The aim is to find the pressure at which ZnPbTe2 (R-3m) has a Fermi velocity of 6.462 ×10⁵ m/s, within 0.040 ×10⁵ m/s. Each run is a PBEsol calculation in GPAW 26.7.0. Only 0, 1, 2, 3 and 4 GPa are possible as settings for the runs.

A first run at 0 GPa gives 6.192 ×10⁵ m/s. The first run used a setting at one end of the range, and its result was too low. Only settings on one side of it remain. The next run uses 2 GPa and gives 6.563 ×10⁵ m/s.

By a linear estimate from the last two runs, the target lies at about 1.5 GPa. The next run uses the nearest setting, 1 GPa, and gives 6.379 ×10⁵ m/s. The target of 6.462 ×10⁵ m/s falls between two neighbouring settings, 1 GPa and 2 GPa. Neither result is close enough. The closer of the two is 1 GPa, which gives 6.379 ×10⁵ m/s. Drawing a straight line between the results, the target corresponds to about 1.5 GPa.

The following table gives each run in sequence, from first to last.

| pressure (GPa) | mean Fermi velocity (×10⁵ m/s) |
|---|---|
| 0 | 6.192 |
| 2 | 6.563 |
| 1 | 6.379 |